At what pressure does the lattice parameter c of Rh (hcp) come to 4.3251 Å, within 0.0010 Å? This is settled by calculations with PBEsol in CP2K. Runs could be performed at 0, 1.5, 3, 4.5 and 6 GPa and at no other settings.

At 3 GPa, the first run yields 4.3381 Å. The value so far is too high. Since pressure usually shortens the lattice parameters, the next setting is 4.5 GPa, which gives 4.3317 Å. Drawn through the last two runs, a straight line meets the target at about 6.0 GPa. The next run is at 6 GPa, the nearest setting, and gives 4.3254 Å. The search thus ends after three runs, the target of 4.3251 Å being met within the tolerance.